How the electron affinity of CdSe (wurtzite) responds to thickness of a film with (10-10) faces

The aim is to find the thickness of a film with (10-10) faces at which the electron affinity of CdSe (wurtzite) reaches 3.795 eV, within 0.040 eV. Calculations with PBE in Quantum ESPRESSO 7.5 answer this. The crystal structures were relaxed beforehand with PBEsol. Only the settings 3.7, 7.5, 11.2 and 14.9 Å were available for the runs.

A first calculation at 7.5 Å returns 4.294 eV. The value is too high. A single run cannot show the trend, so we also run at 14.9 Å. That gives 4.581 eV. The direction of the last step was wrong. A run at 3.7 Å, on the other side, yields 3.810 eV. This value meets the target of 3.795 eV within the tolerance. The search is complete.